**Finding a crystal with a chosen formation energy among crystals of space group F-43m that contain sulfur**

Our search covers 9 crystals of space group F-43m that contain sulfur. The target is a formation energy of −0.838 eV/atom with a tolerance of 0.050 eV/atom. Each step is one calculation with PBEsol in SIESTA. For every candidate, the volume per atom is already known from earlier calculations. Here they are.

| candidate | volume per atom (Å³) |
|---|---|
| CaSO4 | 25.314 |
| Y4MgZnS8 | 23.541 |
| AlMo4S8 | 17.393 |
| MgIn4HgS8 | 23.051 |
| AlW4S8 | 17.355 |
| HgSO4 | 25.129 |
| Co4NiPdS8 | 14.617 |
| ZnSO4 | 19.858 |
| CaMgCo4S8 | 16.993 |

A trend from earlier results guides the choice. Among crystals of space group F-43m that contain sulfur, those whose volume per atom is larger mostly have a formation energy that is lower.

The first candidate is AlMo4S8, which gives −1.083 eV/atom. The result falls short of the target. So we look for a smaller volume per atom and take Co4NiPdS8, with 14.617 Å³. Its result is −0.550 eV/atom. Drawing a straight line through the last two results, we expect the target near a volume per atom of 16.117 Å³. The closest remaining candidate is CaMgCo4S8 at 16.993 Å³, and it gives −0.827 eV/atom. That value is near enough to the target, and we stop here with this crystal.